**Screening crystals of space group P6/mmm for a desired density**

Which of 15 crystals of space group P6/mmm has a density of 4.6 g/cm³, within 0.3 g/cm³? The density is calculated with RPBE in VASP, one candidate at a time. Known values of the mean atomic mass for the candidates are as follows.

| candidate | mean atomic mass (u) |
|---|---|
| Sb | 121.76 |
| Zr | 91.22 |
| Lu | 174.97 |
| BaSn5 | 121.81 |
| Zn | 65.38 |
| K | 39.10 |
| Pd | 106.42 |
| ZrB2 | 37.61 |
| TiB2 | 23.16 |
| Cu | 63.55 |
| Au | 196.97 |
| Cd | 112.41 |
| HfB2 | 66.70 |
| Ru | 101.07 |
| Ti | 47.87 |

Previous calculations on crystals of space group P6/mmm show a tendency for the density to be higher when the mean atomic mass is higher, and this informs the selection.

1. The calculation for Lu, the first candidate, gives a density of 9.5 g/cm³.
2. This is too high, so a crystal with a lower mean atomic mass is taken next: Cd, whose mean atomic mass is 112.41 u. It gives 7.3 g/cm³.
3. A linear estimate places the target at a mean atomic mass of about 35.63 u. Among the remaining candidates, ZrB2 is nearest with 37.61 u, and its result is 6.0 g/cm³.
4. The value lies above the target. The next candidate has a lower mean atomic mass: TiB2, at 23.16 u, which gives 4.4 g/cm³.

With the target at 4.6 g/cm³, this result is close enough, and the search concludes with this crystal.